What isotropic strain puts the pressure of TiB2 (P6/mmm) at -7.8 GPa? Within 1.0 GPa is good enough. We try settings one by one with LDA in the unnamed plane-wave code. The choices are -3, -2.5, -2, -1.5, -1, -0.5, +0.5, +1, +1.5, +2, +2.5 and +3 %. Those are the only settings we can run.

We start at +1.5 %. That gives -11.5 GPa. Right now we are too low. Here is the physics: compressing the lattice raises the pressure. That points to -0.5 %. The result is 4.4 GPa. Put a straight line through those two points. The target sits at roughly +1.03 %. We run +1 %, the nearest setting, and get -7.9 GPa. That is inside the tolerance. We end the search after three runs.